At what pressure does the lattice parameter c of Al2GaAs2P (P3m1) reach 9.612 Å, to within 0.004 Å? We answer this with calculations using SevenNet-0+D3(BJ) in SevenNet. The runs are restricted to 0, 0.5, 1 and 2 GPa, and no other settings can be used.

Starting at 0 GPa, we obtain 9.693 Å.

The current value is too high, and pressure usually shortens the lattice parameters. This points towards 1 GPa, where the result is 9.651 Å.

A straight line through the last two runs reaches the target at about 1.93 GPa. The nearest available setting is 2 GPa, which gives 9.612 Å.

That is within the tolerance, so the search finishes after three runs.